Using r2SCAN in the unnamed code, we search 9 crystals of three elements for one with a refractive index of 2.91, allowing a deviation of 0.04. Candidates are calculated one at a time. The structures used here come from an earlier relaxation with PBEsol, not with the method of the present calculations. The table below collects the minimum direct gap of the candidates, taken from earlier calculations.

| candidate | structure | minimum direct gap (eV) |
|---|---|---|
| Ba2ClF3 | R3m | 6.66 |
| ZrSi2N4 | R3m | 2.62 |
| Zr3TiO8 | I-42m | 3.99 |
| AgGaS2 | I-42d | 1.51 |
| AlB2N3 | P3m1 | 5.44 |
| ZrHf2N4 | R3m | 1.31 |
| Ca2ClF3 | R3m | 6.71 |
| TaCu3S4 | P-43m | 2.53 |
| Sr2ClF3 | R3m | 6.64 |

Earlier results for crystals of three elements show that those with a larger minimum direct gap mostly have a lower refractive index. We use this to guide the choice of the next candidate. We begin with ZrSi2N4. Its refractive index comes out as 2.66. The value falls short of the target, so we go to a smaller minimum direct gap. For AgGaS2 (minimum direct gap 1.51 eV), the result is 2.54. Against the rule of thumb, AgGaS2 took us further from the target. The minimum direct gap is clearly not the only factor, so the search continues. Since the result is below the target, we look for a smaller minimum direct gap. ZrHf2N4, at 1.31 eV, gives 2.89. This result meets the tolerance, so this crystal is the one we wanted.